### Setting the lattice parameter c of Sc2AlGaN4 (P3m1) by share of Ga replaced by B

Sought here is the share of Ga replaced by B at which Sc2AlGaN4 (P3m1) attains a lattice parameter c of 10.06 Å, within 0.03 Å, as calculated with SevenNet-0 in SevenNet. For this search, the permitted settings are 0, 33.3, 66.7 and 100 % and no others.

The first run, at 66.7 %, gives 10.37 Å. The result exceeds the target. To find which way to move, a second run is made at 33.3 %, with 10.56 Å. The last step went the wrong way, so the next run is at 100 %, on the other side. It gives 10.07 Å. That is close enough to 10.06 Å, so the search stops after three runs.